## Which of the crystals that contain selenium has the wanted mean nearest-neighbour distance

Among 16 crystals that contain selenium, we look for one with a mean nearest-neighbour distance of 2.758 Å, to within 0.030 Å. Each candidate is calculated in turn with SOGGA, using VASP. The mean atomic mass is already known for each candidate, as listed below.

| candidate | mean atomic mass (u) |
|---|---|
| ZnCu2GeSe4 (I-42m) | 72.6 |
| In3AgSbAsSe2 (Pmm2) | 100.9 |
| TeSeO6 (R-3) | 37.8 |
| InCuSe2 (I-42d) | 84.1 |
| In4SeC2S (I-4) | 74.3 |
| CdSe (zinc blende) | 95.7 |
| GaInCuAgSe4 (I-4) | 84.0 |
| LuSe (rock salt) | 127.0 |
| Cu2HgSnSe3S (Cm) | 89.4 |
| MgCdSe2 (Cm) | 73.7 |
| In3AgAs2Se2 (P-4m2) | 95.0 |
| Cu2HgSnSe4 (I-42m) | 95.3 |
| MgZn2SeS2 (I-4m2) | 49.7 |
| Cu2HgSnSeS3 (Cm) | 77.7 |
| SeO3 (R-3c) | 31.7 |
| Mg2GaAgSe4 (I-42m) | 67.8 |

For crystals that contain selenium, earlier results suggest that where the mean atomic mass is higher, the mean nearest-neighbour distance is mostly larger as well. That points us toward the next candidate.

For InCuSe2, the first candidate, the mean nearest-neighbour distance is 2.441 Å. The result falls short of the target. Next comes LuSe, with a higher mean atomic mass of 127.0 u, and it gives 2.769 Å. That matches the target of 2.758 Å, so this crystal is the one sought.